At which pressure does the maximum zone-centre phonon frequency without LO shift of H5C5N3O (P-1) reach 3567.7 cm⁻¹, within 1.0 cm⁻¹? Calculations with r2SCAN+D3(BJ) in the unnamed code answer this. Runs are possible only at 0, 2, 4, 6 and 8 GPa.

The search starts at 0 GPa. The result is 3589.0 cm⁻¹. The first run used an end setting. Its result is too high. So the remaining candidates all lie on one side. The run at 4 GPa comes next. It yields 3571.5 cm⁻¹. The value moved the right way but is still short of the target. Going on to 6 GPa gives 3567.7 cm⁻¹. This matches the target of 3567.7 cm⁻¹ within the tolerance. The search stops here.